We search among 9 crystals of space group P4/mmm for one whose volume per atom equals 12.435 Å³ to within 0.100 Å³. Each candidate is calculated in turn, using PBE in VASP.

The mean atomic mass is already known for every candidate, and the table below lists it.

```
candidate,mean atomic mass (u)
NaGdGa6,74.82
Mn6Cu2CO,48.47
FeAuIr6,175.77
Sr3Ti2NbO9,39.70
MnAlInNi,63.86
Fe4CoNi2Pt,74.35
NiHg,129.64
Mn4Al3B2,35.81
ZnAlPt6,157.86
```

For crystals of space group P4/mmm, earlier results suggest that the mean atomic mass and the volume per atom tend to rise together: a higher mean atomic mass mostly comes with a larger volume per atom. This guides the choice of candidates. The first candidate is Mn6Cu2CO, and its volume per atom comes out as 12.062 Å³. Because the last value is too low, the next candidate should have a higher mean atomic mass. Fe4CoNi2Pt, at 74.35 u, is chosen and yields 12.263 Å³. That result is too low, so a crystal with a higher mean atomic mass comes next: NaGdGa6, whose mean atomic mass is 74.82 u. It gives 19.815 Å³. At this point the search comes to an end without finding the crystal it was after. Both the guiding rule and the earlier results indicate a mean atomic mass between 74.35 u and 74.82 u, but among the candidates not yet tried there is none whose mean atomic mass lies between these bounds. The closest of the computed values was that of Fe4CoNi2Pt, namely 12.263 Å³.